For TaAsO4 (Cmmm), the pressure giving a lattice parameter c of 3.0826 Å within 0.0007 Å is sought through LDA calculations in SIESTA 5.4.2. Within this study, simulations are restricted to 0, 1.5, 3 and 4.5 GPa.

At 1.5 GPa, the initial calculation yields 3.0918 Å. The value so far is too high. Since pressure usually shortens the lattice parameters, the next run uses 4.5 GPa and gives 3.0830 Å. Since this matches the target of 3.0826 Å within the tolerance, no further runs are needed.